# Search over pressure for a given transverse speed of sound in ScAs (rock salt)

At which pressure does the transverse speed of sound of ScAs (rock salt) reach 3.487 km/s, within 0.009 km/s? This is answered with PBEsol calculations in VASP. Calculations can be carried out only at the following settings: 0, 5, 10 and 15 GPa.

The search starts at 0 GPa, which gives 3.401 km/s. With the first run at the end of the available range and its result too low, all remaining candidates lie on one side. 5 GPa is tried next and gives 3.484 km/s. This meets the target of 3.487 km/s within the tolerance, and no further runs are needed after two runs.